Which of these 12 crystals that contain nickel reaches a mean nearest-neighbour distance of 2.417 Å within 0.006 Å? Running them in turn with EAM in LAMMPS 22 Jul 2025.

Table of candidates with their known mean atomic mass:

| candidate | mean atomic mass (u) |
|---|---|
| Fe4Ni2PdPt (Pmm2) | 80.28 |
| Fe3Co2Ni3 (Pm) | 57.69 |
| NiCu3 (P6_3/mmc) | 62.33 |
| FeNi2Pt (Pmmm) | 92.08 |
| Ni9PdPt2 (P4/mmm) | 85.40 |
| Al3Ni5 (Cmmm) | 46.80 |
| CoNi2Cu (P3m1) | 59.97 |
| Fe4Ni3Pt (C2/m) | 74.32 |
| NiPt2W (P4/mmm) | 158.17 |
| CoNi2Pd (I4/mmm) | 70.68 |
| FeNiPt (Imm2) | 103.21 |
| Co3Ni2Cu3 (P-6m2) | 60.60 |

We pick using a trend seen before in crystals that contain nickel. Those with a higher mean atomic mass mostly have a larger mean nearest-neighbour distance. The trend is not assumed beyond crystals that contain nickel.

Run 1 is Fe3Co2Ni3. Its mean nearest-neighbour distance comes out at 2.497 Å.

The value is too high. With a lower mean atomic mass of 46.80 u, Al3Ni5 is next and gives 2.414 Å.

The crystal we looked for is found. The search ends.